The aim is to find the pressure at which SiO2 (P3_121) has a change in volume per atom of -6.60 %, to within 0.60 %. The runs use LDA in VASP 6.6.1. The choice is limited to 3, 6, 9 and 12 GPa. Settings in between can't be run.

A first run at 6 GPa comes out at -11.53 %.

The value is below the target. To see which way the setting acts, we try 9 GPa and get -15.14 %.

The last two runs, joined by a straight line, point to about 1.9 GPa. So the next run is at 3 GPa, the nearest setting available, and it gives -6.90 %.

That is within the tolerance, so the search stops here.